Finding the share of Nb replaced by Ta that gives NbAsP (Cm) a chosen Young's modulus

This example asks at which share of Nb replaced by Ta the Young's modulus of NbAsP (Cm) equals 218 GPa, to within 1 GPa. We answer it by calculations in UPET 0.3.1 with PET-MAD-S 1.6. Calculations are available only at the following settings: 25, 50, 75 and 100 %.

The search begins at 75 %, where the result is 215 GPa. The value is too low. Since one run cannot tell us in which direction to move, we try a second setting, 25 %, and obtain 199 GPa. Since the last step went the wrong way, we switch to the other side. At 100 % the result is 218 GPa. This is within the tolerance of the target, so the search ends here.

All the runs discussed so far appear in the table below, listed in the order they were done.

| share replaced (%) | Young's modulus (GPa) |
|---|---|
| 75 | 215 |
| 25 | 199 |
| 100 | 218 |